Among 12 crystals that contain nitrogen, I looked for one with a density of 12.63 g/cm³, within 0.30 g/cm³, calculating one at a time with LDA in SIESTA. Each candidate's mean atomic mass was known in advance:

| candidate | structure | mean atomic mass (u) |
|---|---|---|
| ZrHf3N4 | Pm-3m | 85 |
| ZrNCl | R-3m | 47 |
| InN | zinc blende | 64 |
| Hf4Al2CN | P-3m1 | 99 |
| HfMoN | P3m1 | 96 |
| NbN | wurtzite | 53 |
| TaWCN | R3m | 98 |
| TaNb3N4 | R-3m | 64 |
| WN | rock salt | 99 |
| ScGaInN3 | P3m1 | 45 |
| Ta5MoC3N3 | P3m1 | 90 |
| ZrHfTi2N4 | Pmmm | 53 |

Earlier results for crystals that contain nitrogen show that those with a higher mean atomic mass mostly have a higher density as well, so I used that to guide the choice. I started with ZrHfTi2N4, which gave 8.41 g/cm³. That is too low, so the next candidate needed a higher mean atomic mass: ZrHf3N4, with 85 u. It gave 12.62 g/cm³. This one fits, and the search ended after two runs.